The aim here is to find the biaxial strain in the (100) plane at which Si4Ge3Sn4C5 (Pm) has a volume per atom of 16.38 Å³, to within 0.03 Å³. The runs were done with PBEsol in the unnamed code. Calculations are available only at the following settings: -2.25, -1.5, -0.75 and 0 %.

Starting from −2.25 %, the first result is 16.32 Å³. The value so far is too low. Since stretching a crystal usually gives it more volume, the next setting to try is −1.5 %, which gives 16.48 Å³. The search ends without a match. Settings −2.25 % and −1.5 % sit next to each other and bracket the target of 16.38 Å³, yet both miss it by more than the tolerance. Of the two, −2.25 % comes closest at 16.32 Å³, and linear interpolation puts the target at roughly −1.97 %.